# Picking from crystals that contain germanium a crystal with the right band gap

The question was which of 12 crystals that contain germanium has a band gap of 3.66 eV, to within 0.20 eV. I calculated the band gap for one candidate at a time with PBEsol in GPAW. These calculations start from structures relaxed earlier with LDA. The mean atomic mass of every candidate is already known and is listed below.

```
candidate   structure  mean atomic mass (u)
Si2GeN4        P2_1/m                    26
ZrSiGe2Se8       C2/m                    75
AlSiGeO6           P2                    25
KGe3P3         Pmc2_1                    50
Ni3PtGe4       Pmc2_1                    83
SiGe2C            R3m                    46
NaGe3P3        Pmc2_1                    48
In2Cd3GeO8         Cm                    55
ZrSiGe2O8        Cmm2                    33
Hf2Ge2SeS        P4mm                   102
Si3GeO8           R3m                    24
GeO2           P3_221                    35
```

Within crystals that contain germanium, earlier results point to a smaller band gap for those with a higher mean atomic mass in most cases, so I used that as a guide.

In2Cd3GeO8 was calculated first and gave a band gap of 0.28 eV. Being below the target, this pointed towards a lower mean atomic mass, so I took Si3GeO8 next, with a mean atomic mass of 24 u, and got 4.91 eV. Drawing a straight line through the two latest results gives about 32 u for the mean atomic mass. ZrSiGe2O8, at 33 u, is the nearest of the remaining crystals, and its result was 2.28 eV. A linear estimate from the last two points suggests a mean atomic mass of roughly 28 u. The closest remaining candidate is Si2GeN4 at 26 u, which gave 3.80 eV. So this is the crystal in question, and the search ended after four runs.